## Volume per atom of Ca3AsPO8 (R3m) versus strain along [11-20] under uniaxial stress: search for a target value

The volume per atom of Ca3AsPO8 (R3m) should reach 12.08 Å³, within 0.01 Å³. The strain along [11-20] under uniaxial stress needed for this is found by PBEsol calculations in VASP. Only the settings 0, +1, +2 and +3 % are accessible to the calculations.

We start at 0 % and obtain 11.97 Å³.

Because stretching a crystal usually gives it more volume, a value that is too low points to the next setting, +1 %. It gives 12.02 Å³.

A straight line through the two latest results meets the target near +2.2 %, so +2 % is run next. It gives 12.08 Å³.

The result is within tolerance, which ends the search after three runs.

Summary of all runs in order of execution:

```
strain (%)  volume per atom (Å³)
0                          11.97
1                          12.02
2                          12.08
```